**Search among crystals that contain tellurium for a given volume per atom**

Sought: a crystal, out of 11 crystals that contain tellurium, whose volume per atom is within 0.4 Å³ of 30.4 Å³. Method: r2SCAN. Program: VASP 6.6.1. One candidate per run. Each candidate is listed with its mean atomic mass, which is already known.

| candidate | mean atomic mass (u) |
|---|---|
| BiTe (rock salt) | 168.3 |
| ZrTe (NiAs type) | 109.4 |
| Hg6Te2Se3S (P3m1) | 144.0 |
| Ga2TeSe2 (I4_1md) | 85.0 |
| Cd3HgPb2Te4Se2 (Cm) | 135.0 |
| Cd4Te2SeS (Pm) | 102.0 |
| Cu2HgSnTe4 (Fmm2) | 119.6 |
| Li2AlGaTeSe3 (P1) | 59.4 |
| GaCuTe2 (R-3m) | 97.1 |
| Cu2HgSiTe3Se (Cm) | 102.2 |
| Mg4Te3S (P-4m2) | 64.0 |

Among crystals that contain tellurium, a higher mean atomic mass mostly goes with a larger volume per atom, according to earlier results. The choice of the next candidate follows this trend.

1. The first candidate is Hg6Te2Se3S. Its volume per atom comes out as 31.0 Å³.
2. Above target, so the next choice is Cd3HgPb2Te4Se2, with a lower mean atomic mass of 135.0 u. It yields 33.4 Å³.
3. For Cd3HgPb2Te4Se2 the value departs from the target despite its mean atomic mass. Factors other than mean atomic mass play a role, and the search goes on. Since the result exceeds the target, the search turns to Cu2HgSiTe3Se, whose mean atomic mass is lower, at 102.2 u. Its result is 26.6 Å³.
4. From the last two results, a linear estimate places the target at a mean atomic mass of about 120.5 u. The candidate nearest to this is Cu2HgSnTe4, with a mean atomic mass of 119.6 u. It gives 30.3 Å³.

This meets the target within the tolerance, and the search among the crystals ends here.